Here we search for an ionisation energy of 4.151 eV, within 0.100 eV, among 15 films that contain magnesium. Candidates are calculated one at a time with HSE06 in VASP. For the geometry, we used structures that had already been relaxed with PBE.

The following table shows the band gap for all candidates, known from earlier calculations.

| candidate | crystal structure | film | band gap (eV) |
|---|---|---|---|
| MgO(10-10) | P6_3/mmc | 9.1 Å | 4.5 |
| MgZn2O3(110) | Cmc2_1 | 9.7 Å | 3.5 |
| Mg2ZnO3(001) | Immm | 13.6 Å | 2.8 |
| MgAl2N2(11-20) | R-3m | 4.5 Å | 0.9 |
| MgSiO3(11-20) | R3c | 9.8 Å | 5.1 |
| MgPbSeS(11-20) | R3m | 4.0 Å | 3.3 |
| CaMg2BiAs(11-20) | – | 10 Å, As at the surface | 1.1 |
| MgTe(110) | zinc blende | 20.7 Å | 3.2 |
| Mg2SeS(11-20) | P3m1 | 8.3 Å | 4.0 |
| Mg2AsI(11-20) | R3m | 4.4 Å | 2.6 |
| MgCdTe2(11-20) | R3m | 4.6 Å | 3.1 |
| SrMg2N2(11-20) | P-3m1 | 3.6 Å | 1.3 |
| MgSiN2(010) | Pna2_1 | 9.7 Å | 4.1 |
| Mg2TeSe(10-10) | – | 7 Å, Se at the surface | 2.3 |
| Mg3ZnO4(010) | C2/m | 7.6 Å | 2.7 |

For films that contain magnesium, a larger band gap mostly goes with a higher ionisation energy, according to earlier results. This helps us decide which candidate to try. The first candidate is MgTe(110), and its ionisation energy comes out as 6.386 eV. Too high. Next is MgAl2N2(11-20), whose band gap is smaller, at 0.9 eV. Its result is 4.128 eV. This is within the tolerance, so this crystal is the one we were looking for.